**Tuning the volume per atom of SiC (zinc blende) through the pressure**

We look for the pressure that brings the volume per atom of SiC (zinc blende) to 10.191 Å³, with a tolerance of 0.020 Å³. The calculations use PBEsol as implemented in Quantum ESPRESSO. Runs can be carried out at 0, 3, 6 and 9 GPa but not in between or beyond these settings.

Our first run is at 0 GPa and gives 10.332 Å³. So far the value is too high. Since pressure lowers the volume per atom, the next run moves to the side that this points to, with 3 GPa, and gives 10.197 Å³. The result falls within the tolerance, which completes the search in two runs.